**Dependence of the band gap of Sc2InN3 (Immm) on strain along [100] under uniaxial stress**

The question is at which strain along [100] under uniaxial stress the band gap of Sc2InN3 (Immm) comes to 0.792 eV to within 0.010 eV. It is answered by calculations with LDA in CP2K. The protocol allows calculations at -3.6, -2.4, -1.2 and 0 % and at no intermediate or further settings.

At -1.2 % the first result is 0.993 eV.

Above target, direction unknown. Second run at -3.6 %: 0.795 eV. With this result inside the tolerance, the search is concluded.